The electron affinity of CaCl2 (single layer) as a function of strain along the line at right angles to a shortest lattice vector under uniaxial stress

Calculations with PBEsol in Quantum ESPRESSO are used to find the strain along the line at right angles to a shortest lattice vector under uniaxial stress at which the electron affinity of CaCl2 (single layer) comes to 2.52 eV, to within 0.01 eV. Calculations are available only at -3, -1.5, 0, +1.5 and +3 %.

A first calculation at +3 % yields 2.38 eV. A value that is too low at the very edge of the range leaves only one direction open. Accordingly, +1.5 % is tried next, with a result of 2.41 eV. On a linear estimate from the last two points, the target would be met at about -4.0 %. A run at -3 %, the nearest setting available, gives 2.54 eV. The results at -3 % and +1.5 % lie on either side of the target. A run at 0 %, which falls between them, gives 2.43 eV. As the target falls between the values obtained at -3 % and 0 %, an intermediate run is made at -1.5 %. The result is 2.48 eV. No available setting meets the target. The results for the adjacent settings -3 % and -1.5 % bracket 2.52 eV, yet both fall outside the tolerance. The nearest result is that of -3 %, namely 2.54 eV, and a straight line between the two results reaches the target at roughly -2.5 %.